**Selecting from crystals that contain arsenic by mean nearest-neighbour distance**

Which of 12 crystals that contain arsenic has a mean nearest-neighbour distance of 2.638 Å, within 0.020 Å? The mean nearest-neighbour distance is calculated with PBE in the unnamed code, one candidate at a time.

The table lists the known mean atomic mass of every candidate.

| candidate | mean atomic mass (u) |
|---|---|
| AlGa2As2N (P3m1) | 55.05 |
| AlInAsP (Pm) | 61.92 |
| Mn2Rh2SbAs3 (Pm) | 82.78 |
| In6Sb2AsP3 (P31m) | 91.69 |
| Al3Ga3As4P2 (Cm) | 54.31 |
| AlGa2As3 (I-4m2) | 65.20 |
| GaAs (zinc blende) | 72.32 |
| In3AsP2 (P4mm) | 80.22 |
| NbMoAs2 (P-3m1) | 84.67 |
| Al3In3Sb2AsP3 (P1) | 69.73 |
| K2TaAsO6 (Fm-3m) | 43.01 |
| Al2Ga2Sb3As (Fmm2) | 79.20 |

Among crystals that contain arsenic, a higher mean atomic mass mostly goes with a larger mean nearest-neighbour distance, according to earlier results. The search uses this.

Calculated first, Al3In3Sb2AsP3 gives 2.521 Å.

That is too low, so a crystal with a higher mean atomic mass comes next: In3AsP2, with 80.22 u. It gives 2.618 Å.

Being close enough to 2.638 Å, this crystal ends the search.